The question here is which strain along [0001] under uniaxial stress gives SrTiSnPbO6 (R3m) a density of 7.180 g/cm³, within 0.005 g/cm³. I calculated it with PET-MAD-S 1.6 in UPET 0.3.1. I have -1.5, -0.75, 0, +0.75 and +1.5 % to choose from when setting up runs, and nothing in between.

At -0.75 % the result is 7.262 g/cm³.

The result so far is too high. Since stretching a crystal usually lowers its density, I moved to +0.75 %, which gives 7.207 g/cm³.

The linear estimate from the last two points is about +1.49 %. I ran the closest available setting, +1.5 %, and got 7.179 g/cm³.

The target of 7.180 g/cm³ is met within the tolerance, and the search stops.